# Strain along [11-20] under uniaxial stress and the minimum direct gap of MoS2 (R3m): locating a target value

Exercise: at which strain along [11-20] under uniaxial stress does the minimum direct gap of MoS2 (R3m) reach 2.168 eV, within 0.007 eV? We answer this with calculations using HSE06 in VASP. The structures used here come from an earlier relaxation with PBE+D3(BJ). Only the following settings can be computed: 0, +0.8, +1.6 and +2.4 %.

We start at +2.4 %. The result is 2.120 eV. Since the first run sits at the end of the range and gives a value that is too low, only one direction is open. We try +0.8 %. This gives 2.214 eV. A straight line through the last two runs reaches the target at about +1.58 %. The nearest setting available is +1.6 %. It gives 2.166 eV. The target of 2.168 eV is reached within the tolerance. The search ends after three runs.